### Picking one of the crystals that contain magnesium by its minimum direct gap

Which of 8 crystals that contain magnesium has a minimum direct gap of 1.2 eV, give or take 0.1 eV? To answer this, we calculate the minimum direct gap of one candidate after another, using PBEsol+D3 in SIESTA 5.4.2. The structures entering these calculations come from an earlier relaxation with r2SCAN. To guide the choice, the table below lists the mean atomic mass of each candidate, which is already known.

```
candidate         mean atomic mass (u)
MgGaInO4 (R3m)                   38.98
MgZnO2 (Cm)                      30.42
MgAg2SnS4 (Ama2)                 60.87
Mg2Ge2N3Cl3 (R3)                 34.22
Mg3ZnCd2Te6 (Cm)                 94.06
Mg2Cd3Te5 (R3m)                 102.38
MgSnO2 (Pmmn)                    43.75
MgZn3O4 (Pm)                     35.56
```

The choice of candidates is guided by earlier results for crystals that contain magnesium, in which a higher mean atomic mass mostly comes with a smaller minimum direct gap.

1. The calculation for Mg3ZnCd2Te6, our first candidate, yields 1.4 eV.
2. The result lies above the target. Following the rule of thumb, we pick a crystal whose mean atomic mass is higher, namely Mg2Cd3Te5 (102.38 u), and obtain 1.2 eV.

This is the crystal we wanted, found after two runs.